**Finding a crystal with the wanted mean nearest-neighbour distance among crystals that contain molybdenum**

This page follows a search among 10 crystals that contain molybdenum for a mean nearest-neighbour distance of 1.91 Å, within 0.02 Å. Each candidate gets its own PBEsol calculation in Quantum ESPRESSO.

The known mean atomic mass of every candidate appears in the following table.

```
candidate          mean atomic mass (u)
WMoSi2C4 (P3m1)                    48.0
MoGe2 (Pnma)                       80.4
HfTi2MoN2 (Imm2)                   66.4
Pd3W2MoSi3 (I4mm)                  96.3
MoAs (Pnma)                        85.4
WMo2N3 (P-6m2)                     69.6
CoCuMo2 (P4/mmm)                   78.6
CuMo (P4/nmm)                      79.7
TaAl2W3Mo2 (C2)                   122.3
WMo2Si2Ge4 (C2/m)                  80.3
```

Earlier results for crystals that contain molybdenum show that those with a higher mean atomic mass mostly have a larger mean nearest-neighbour distance. We use this to guide the choice.

For WMo2N3, the first candidate, we get 2.15 Å.

Too high, so we pick WMoSi2C4, with a lower mean atomic mass of 48.0 u, and get 1.92 Å.

This crystal matches the target of 1.91 Å, and the search ends.